Calculations with SevenNet-0+D3(BJ) in SevenNet 0.13.0 were used to determine at which biaxial strain in the (100) plane the volume per atom of Mg2ZnCl6 (C2/m) comes to 22.55 Å³, within 0.07 Å³. Runs are available at -1, 0, +1 and +2 % and at no other settings, which means the setting in question can only be one of these.

A first calculation at 0 % yields 22.09 Å³. It is known that stretching a crystal usually gives it more volume. With the current value too low, this pointed the search toward +1 %, and the run there gave 22.41 Å³. The result moved toward the target without reaching it, so the search goes on to +2 %, where the value is 22.75 Å³. No available setting met the tolerance. The target 22.55 Å³ lies between the results for +1 % and +2 %, which are neighbours among the settings, but neither came close enough. The nearer of the two is +1 %, at 22.41 Å³, and a straight line between the two results reaches the target at about +1.4 %.